## Screening crystals of space group Pmm2 by longitudinal speed of sound

Using the unnamed code with PBEsol, we calculate the longitudinal speed of sound of 14 crystals of space group Pmm2, one at a time, looking for a value of 7.81 km/s within 0.20 km/s. For each candidate the mean nearest-neighbour distance is known from earlier work, and the values are shown below.

| candidate | mean nearest-neighbour distance (Å) |
|---|---|
| Si7Ge | 2.356 |
| BaSrZr2O6 | 2.206 |
| InCuAg2 | 2.801 |
| HfTi2VN4 | 2.106 |
| CuIrW2 | 2.686 |
| CuIrWMo | 2.679 |
| AlInAsP | 2.450 |
| AgPtMo2 | 2.712 |
| ZnHgSeS | 2.422 |
| HfNbN2 | 2.233 |
| SiSn | 2.549 |
| ZrNb3N4 | 2.194 |
| RbCeSeO | 2.545 |
| TaWCN | 2.200 |

Among crystals of space group Pmm2, a larger mean nearest-neighbour distance has mostly gone with a lower longitudinal speed of sound in earlier results. This helps us decide which candidate to try. The first candidate is HfNbN2, whose longitudinal speed of sound comes out at 6.92 km/s. Since the value is too low, we try HfTi2VN4, whose mean nearest-neighbour distance is smaller at 2.106 Å. The result is 7.78 km/s. As this falls within the tolerance, the search ends with this crystal, after two runs in total.